Our task is to find, among 10 crystals that contain chromium, a crystal whose volume per atom is 7.79 Å³, within 0.80 Å³. Each candidate is calculated in turn with r2SCAN, using VASP.

The following table gives the mean atomic mass of all candidates, known before the search begins.

```
candidate	structure	mean atomic mass (u)
Cr3Be	Cu3Au type	41.3
CrAuI2	R-3m	125.7
NaCr	CsCl type	37.5
Cr2Be	P6/mmm	37.7
CrPTe3	cubic perovskite	93.2
CeCr2B2C	P4/mmm	46.3
CrN	WC type	33.0
CeCr2Si2C	P4/mmm	52.0
CrO2	fluorite	28.0
CrN	CsCl type	33.0
```

A useful guide comes from earlier results for crystals that contain chromium. Those with a higher mean atomic mass mostly have a larger volume per atom, so we pick candidates with this in mind.

The first candidate is CrPTe3, and its volume per atom comes out as 29.23 Å³.

Too high, then, and so the next candidate should have a lower mean atomic mass. We take CrO2 (28.0 u) and find 8.53 Å³.

This value is within the tolerance, so this crystal is the one we wanted.